### Crystals that contain scandium: selection by density

One of 10 crystals that contain scandium is to be found whose density is 3.875 g/cm³, to within 0.100 g/cm³. MACE-MPA-0 calculations in MACE treat one candidate at a time. The table lists the known mean atomic mass of each candidate.

| candidate | structure | mean atomic mass (u) |
|---|---|---|
| Li3ScMo2As2O14 | P-1 | 28.70 |
| K3ScCl6 | Fm-3m | 37.50 |
| YScV2O6 | P-3m1 | 33.17 |
| ScRu2BiO6 | R3 | 55.21 |
| ScNiAu2O4 | P-3m1 | 70.20 |
| BaScGa8 | C2/m | 74.01 |
| YSc2GaN4 | C2/m | 38.07 |
| ScV2Ni2N5 | Cmmm | 33.43 |
| ScZr3Si4 | Imm2 | 53.87 |
| ScCu3 | I4/mmm | 58.90 |

For crystals that contain scandium, a higher mean atomic mass has mostly gone with a higher density in earlier results, and the choice follows this.

ScCu3 is calculated first and gives 6.837 g/cm³.

To lower the result, the next crystal has a lower mean atomic mass: ScV2Ni2N5, 33.43 u, giving 3.931 g/cm³.

That is the crystal we were looking for, found after two runs.